The search covers 10 crystals that contain lithium. The goal is a maximum zone-centre phonon frequency without LO shift of 919.48 cm⁻¹ within 20.00 cm⁻¹, calculated for each candidate in turn with MACE-MPA-0 in MACE. We start from known values. The next table gives the bulk modulus of each candidate from earlier work.

```
candidate          bulk modulus (GPa)
RbLi2Sb (Heusler)                26.9
LiCr4AlS8 (F-43m)                82.6
Li16Ta2P8O (R-3)                 47.8
CsLiTa2O6 (R3m)                 110.0
NaLiTa2O6 (R32)                 140.5
Li4SiO4 (Cmcm)                   88.4
Li4ZnIn2Co (R3m)                 46.3
Li6PbO5 (I4mm)                   84.3
Li2LaGa (Heusler)                52.2
Li6PtPb2 (P-62m)                 29.7
```

The choice follows a trend from earlier results for crystals that contain lithium. Where the bulk modulus is higher, the maximum zone-centre phonon frequency without LO shift is mostly higher as well. For Li6PbO5, the first candidate, you obtain 599.13 cm⁻¹. That is too low, so the next candidate has a higher bulk modulus: NaLiTa2O6, with 140.5 GPa. It gives 919.47 cm⁻¹. The value is close enough to 919.48 cm⁻¹, so this crystal is the answer.